The question is at which shear strain between [100] and [001] the mean nearest-neighbour distance of WMo2 (Fmmm) reaches 2.7055 Å, within 0.0020 Å. We answer it with EAM calculations in LAMMPS 22 Jul 2025. Any run has to use one of 0, +1.2, +2.4 and +3.6 %. Settings in between are not available.

Starting from 0 %, we obtain 2.7349 Å. The first run used an end of the available range and gave a value above the target. Only settings on one side remain, so +1.2 % is run next. It gives 2.7203 Å. From the last two runs, a straight line gives about +2.4 %. Closest available is +2.4 %, which gives 2.7041 Å. That lands within the tolerance around the target 2.7055 Å, and we stop.

For reference, the table collects all runs from above in the order they were carried out.

```
strain (%)	mean nearest-neighbour distance (Å)
0	2.7349
1.2	2.7203
2.4	2.7041
```